# Selection from crystals of space group P3m1 that contain selenium by band gap

Which of 10 crystals of space group P3m1 that contain selenium has a band gap of 0.71 eV, within 0.04 eV? We calculate the band gap one candidate at a time with G0W0@PBEsol in VASP. Before the calculations, each crystal structure was relaxed with PBE+D3(BJ).

The mean atomic mass of each candidate is already known and listed below.

| candidate | mean atomic mass (u) |
|---|---|
| Sn2SeS3 | 68.8 |
| Al4Se3S | 47.1 |
| In4TeSe2S | 97.1 |
| Mo2SeS3 | 61.2 |
| In4Se3S | 91.0 |
| Ga3InTeSe3 | 86.1 |
| Ga4Se3S | 68.5 |
| Ga3InSe3S | 74.1 |
| Mo2Te3Se | 108.9 |
| W2SeS3 | 90.5 |

The choice of the next candidate follows a trend seen in earlier results for crystals of space group P3m1 that contain selenium: a higher mean atomic mass mostly accompanies a smaller band gap.

1. For Al4Se3S, the first candidate, the band gap comes out as 2.01 eV.
2. The value is too high. Next comes In4TeSe2S, with a higher mean atomic mass of 97.1 u, giving 0.69 eV.

This is the crystal sought, and the search ends after two runs.